Target: a lattice parameter a of 5.51 Å, within 0.01 Å, for Fe2CoNi (Heusler). Setting varied: pressure. Method: PBEsol in VASP 6.6.1. Calculations are available only at 0, 3, 6 and 12 GPa.

The first run, at 0 GPa, gives 5.60 Å.

The current value is too high, and pressure usually shortens the lattice parameters. This points to 6 GPa as the next setting. It gives 5.55 Å.

A straight line through the two latest results meets the target near 10.8 GPa, so the next run uses 12 GPa and gives 5.51 Å.

The result lies close enough to 5.51 Å, within the tolerance, and the search is complete.